This workflow searches for the share of Cl replaced by Br that brings the density of Cs2InAgCl6 (Fm-3m) to 4.306 g/cm³ (tolerance 0.040 g/cm³). Each run is a PBEsol calculation in the unnamed plane-wave code. Calculations can be carried out only at 0, 16.7, 50, 83.3 and 100 %, so any answer is restricted to these settings.

A first calculation at 0 % returns 4.160 g/cm³. With the first run at the limit of the range giving too low a value, the remaining settings all lie on one side of it. Of these, 50 % is taken next. The result is 4.582 g/cm³. Drawing a straight line through the two most recent points suggests about 17 %. The closest setting that can be used is 16.7 %, yielding 4.309 g/cm³. As this falls within the tolerance, the search is complete after three runs.